**Finding the share of S replaced by Te at which InS (single layer) reaches a target band gap**

At what share of S replaced by Te is the band gap of InS (single layer) 2.02 eV, to within 0.04 eV? We find out with PBE calculations in GPAW 26.7.0. Runs are possible only at 0, 25, 50, 75 and 100 %.

A run at 50 % opens the search with 1.55 eV. The result falls short of the target. With one run the direction is unknown, so the next run uses 100 %, which gives 1.19 eV.

The change goes the wrong way. On the other side, at 25 %, the value is 1.79 eV. The last step went the right way but not far enough, so the next run goes on to 0 %. It gives 2.00 eV. The result is close enough to the target of 2.02 eV. The search stops here.